My aim was to find a crystal among 11 films that contain phosphorus with an ionisation energy of 4.8 eV, allowing a deviation of 0.1 eV. Each candidate was calculated separately with r2SCAN in VASP.

From earlier calculations, I already knew the mean nearest-neighbour distance of each candidate. These values are listed here:

```
candidate           crystal structure    film  mean nearest-neighbour distance (Å)
GaIn3P4(010)                       Cm  10.2 Å                                 2.44
AlInSbP(11-20)                   P3m1   4.2 Å                                 2.43
BP(110)                   zinc blende  16.0 Å                                 1.94
Ga2In3As3P2(11-20)                R3m   6.2 Å                                 2.48
Ga2In3P5(100)                   I-4m2   4.0 Å                                 2.39
AlIn2AsP2(010)                     Cm   6.2 Å                                 2.43
In3SbP2(010)                     Imm2  12.9 Å                                 2.59
AlP(10-10)                   wurtzite  10.0 Å                                 2.32
Na3PN2O6(010)                    Imm2  15.7 Å                                 1.60
Al2InP3(11-20)                   P3m1   4.0 Å                                 2.32
Al4InSb4P(100)                    I-4  19.2 Å                                 2.57
```

Among films that contain phosphorus, a larger mean nearest-neighbour distance mostly goes with a lower ionisation energy, according to earlier results. This helped me decide which candidate to try. The first candidate I calculated was BP(110), and its ionisation energy came out as 5.7 eV. To bring the result down, I went to In3SbP2(010), which has a larger mean nearest-neighbour distance (2.59 Å). Its result was 4.8 eV. So this is the crystal I was searching for, and I stopped at this point.